This example asks at which biaxial strain in the (001) plane the Sommerfeld coefficient of Co7Pt (Fm-3m) equals 18.280 mJ/(K²·mol of atoms), to within 0.200 mJ/(K²·mol of atoms). We answer it by calculations in w2dynamics with PBEsol+DMFT. These calculations start from structures that had been relaxed with PBEsol, not with the method used for the values themselves. The calculations assume a paramagnet at 600 K. Calculations are available only at the following settings: 0, +1, +2 and +3 %.

A first run at 0 % yields 14.102 mJ/(K²·mol of atoms). Since the first run already sat at one end of the range of settings and its value was too low, the remaining candidates all lie on one side of it. Of these, +1 % comes next, and it gives 14.476 mJ/(K²·mol of atoms). We are closer now, though not yet there, so we go on in the same direction to +2 %. This gives 16.057 mJ/(K²·mol of atoms). If we draw a straight line through the last two results, it meets the target near +3.4 %. We run at +3 %, the closest setting available, and obtain 18.167 mJ/(K²·mol of atoms). This lies close enough to the target, and we stop here.